At which pressure does the change in volume per atom of ReB2 (P6_3/mmc) come to -3.31 %, within 0.20 %? The search answers this with r2SCAN calculations in the unnamed plane-wave code. Calculations are available only at 4, 8, 12 and 16 GPa.

The search starts at 8 GPa. The result is -2.18 %.

The value so far is above the target. The direction of change is not yet known. A second run at 4 GPa gives -1.12 %.

The straight line through the last two points gives 12.3 GPa. The nearest possible setting is 12 GPa. There the value is -3.18 %.

The tolerance is met. The search took three runs in total.